# Tuning the transverse speed of sound of Li3NbS4 (P-43m) by share of S replaced by Te

The aim is to find the share of S replaced by Te that brings the transverse speed of sound of Li3NbS4 (P-43m) to 1.462 km/s, to within 0.030 km/s. Each run is a calculation with PBE in CP2K. Calculations are available only at 0, 25, 50 and 75 %.

The first run, at 75 %, gives 1.323 km/s. The search began at the end of the range of settings, where the result came out too low. This leaves settings on one side only. With 50 % the calculation gives 1.445 km/s. This meets the target of 1.462 km/s within the tolerance, which ends the search.